We want to find the strain along [0001] under uniaxial stress at which the volume per atom of Si3N4 (P6_3/m) reaches 10.43 Å³, within 0.01 Å³. To answer this, we run calculations with r2SCAN in VASP 6.6.1. The calculations are possible at -0.5, 0, +0.5 and +1 % and at no other setting.

We begin with a run at +1 %, which gives 10.46 Å³. The current value is too high, and stretching a crystal usually gives it more volume. The next setting is therefore +0.5 %. It returns 10.43 Å³. Since the value is within the tolerance, the search ends.